At which biaxial strain in the (110) plane does the lattice thermal conductivity at 300 K of BAs (zinc blende) come to 1177.39 W/(m K), within 6.00 W/(m K)? This is answered by PBEsol calculations carried out in VASP 6.6.1. Results can be obtained at -1, 0, +1 and +2 % and at no intermediate or additional settings.

Starting at 0 %, the result is 1224.73 W/(m K). Too high. A second run at -1 % is needed to establish the direction and gives 1234.00 W/(m K). The step was in the wrong direction. At +1 %, on the opposite side, 1176.92 W/(m K) is obtained. With this, 1177.39 W/(m K) is matched within the tolerance after three runs, and the search is closed. Interpolating between the runs, a value of exactly 1177.39 W/(m K) is expected at about +0.99 %.